To find the shear strain between [110] and [001] at which the mean nearest-neighbour distance of Si3Ge (P-4m2) is 2.3499 Å, within 0.0008 Å, I ran a series of calculations with LDA in SIESTA 5.4.2. Bear in mind that the calculations can be set up at 0, +1.5, +3 and +4.5 % and at no other settings.

At 0 %, the first calculation came out at 2.3602 Å.

Since the starting run sat at the extreme end of the range and its result was already too high, the search could only move the other way. I tried +1.5 % next and got 2.3548 Å.

Drawing a straight line through the last two results puts the target at roughly +2.9 %. The closest setting I could use was +3 %, and there the result was 2.3496 Å.

Since this lies within the tolerance, the search was complete after three runs.

Here are all the runs I just described, in the order I made them:

```
strain (%)  mean nearest-neighbour distance (Å)
0                                        2.3602
1.5                                      2.3548
3                                        2.3496
```